In this exercise, the pressure is varied until the lattice parameter c of Ni4B3 (Pnma) equals 6.50 Å within 0.01 Å. The values are calculated with r2SCAN using VASP 6.6.1. Only the settings 0, 3, 6 and 9 GPa may be used for runs. Intermediate values are not accessible.

We begin at 0 GPa, which yields 6.52 Å. Because pressure usually shortens the lattice parameters, a result that is too high tells us on which side of the current setting to look. The next run uses 6 GPa and yields 6.47 Å. A linear estimate from the last two results places the target near 2.4 GPa. We therefore run at 3 GPa, the nearest setting available, and obtain 6.49 Å. This lies within the tolerance of the target, and the search ends here after three runs.